Solution sheet: share of As replaced by Sb and the density of GaAs (zinc blende)

Goal: the share of As replaced by Sb where GaAs (zinc blende)'s density comes to 5.39 g/cm³, within 0.01 g/cm³. Calculations are done with PBEsol in the unnamed plane-wave code. The available settings are 0, 25, 50, 75 and 100 %, and no others.

The calculation at 75 % comes first. It gives 5.52 g/cm³.
Too high. One point cannot show the direction. We try 50 % and get 5.46 g/cm³.
From the last two runs, a straight line puts the target at about 21 %. The nearest setting is 25 %. There we get 5.39 g/cm³.
This meets the target 5.39 g/cm³. No further runs are needed.